This search looks for the biaxial strain in the (100) plane at which the mean nearest-neighbour distance of Pt2Si (I4/mmm) comes to 2.460 Å, within 0.001 Å. Each run uses HSE06 in the unnamed plane-wave code. Only the values 0, +1.2, +2.4 and +3.6 % can be sampled in the calculations.

A first run at +3.6 % yields 2.447 Å. Run one used the outermost setting, and the value came out too low. The remaining settings are all on one side. The search moved to +1.2 %. This run gave 2.460 Å. The target is reached at +1.2 %, where the value is 2.460 Å. This took two runs.